## Identifying a crystal with a required elastic constant C12 among crystals that contain antimony

The aim of this search is to identify, among 11 crystals that contain antimony, one whose elastic constant C12 equals 140 GPa to within 4 GPa. Each candidate was calculated individually with the unnamed plane-wave code at the PBEsol level.

Earlier calculations provide the formation energy for every candidate. These values are collected in the following table.

```
candidate,structure,formation energy (eV/atom)
GaIn6Sb7,R3,-0.08
Cd2BiSbO6,R3,-1.27
CdSbO3,R3,-1.24
GaIn5Sb6,P3m1,-0.05
LiYRhSb,F-43m,-0.87
LiSbSe2,I4_1/amd,-0.65
PtSb,NiAs type,-0.41
AlIn6Sb7,R3,-0.08
In6BSb7,R3,0.04
InSb,zinc blende,-0.08
LiScRhSb,F-43m,-0.89
```

Earlier results for crystals that contain antimony show that those with a higher formation energy mostly have a lower elastic constant C12, and this trend was used to guide the choice of candidates.

The first candidate is AlIn6Sb7, for which the elastic constant C12 comes out at 30 GPa. Being below the target, this result points to a lower formation energy. CdSbO3, with -1.24 eV/atom, was therefore calculated next and gives 139 GPa. Its value matches the target of 140 GPa within the tolerance, so this is the crystal being looked for.